At what biaxial strain in the (001) plane does the mean nearest-neighbour distance of BaMnSb2 (I4/mmm) reach 3.0356 Å, within 0.0030 Å? We answer this with calculations using MACE-MPA-0 in MACE. Only the following settings are available for runs: -2.4, -1.2, 0, +1.2 and +2.4 %.

At 0 %, the starting point, the result is 3.0652 Å.
Here stretching a crystal usually moves its atoms apart. With the value so far too high, that places the next run at -1.2 %, and the result there is 3.0526 Å.
From a straight line through the last two points we estimate -2.8 %. The closest setting available is -2.4 %, giving 3.0368 Å.
That is within the tolerance, and the search is complete.